The minimum direct gap of W3MoSe6S2 (P3m1) as a function of biaxial strain in the (0001) plane

At which biaxial strain in the (0001) plane does the minimum direct gap of W3MoSe6S2 (P3m1) reach 0.72 eV, within 0.02 eV? Calculations with PBE+D3(BJ) in GPAW 26.7.0 are used to answer this. Calculations are available at -1.6, -0.8, 0, +0.8 and +1.6 % and at no other settings.

The first run, at 0 %, gives 0.63 eV.

Because one result cannot indicate the direction, and this one lies below the target, a second point at +1.6 % is calculated. It comes out at 0.46 eV.

Drawing a straight line through the two latest points, one expects the target at roughly -0.85 %. At -0.8 %, the nearest setting available, the calculation gives 0.73 eV.

Since this falls within the tolerance, the search is complete.